At which thickness of a film with (100) faces does the electron affinity of Al4GaP5 (I-4) reach 5.06 eV, within 0.02 eV? This is answered with PBEsol+D3(BJ) calculations in GPAW. The crystal structures were relaxed beforehand with PBE. Runs are available only at 4.4, 8.7, 13.1 and 17.4 Å.

The first run, at 8.7 Å, gives 4.92 eV.

The result falls short of the target, but one point does not fix the direction. Second run at 17.4 Å: 4.72 eV.

Wrong direction. The next run, at 4.4 Å, gives 5.05 eV.

This is within tolerance. The search ends.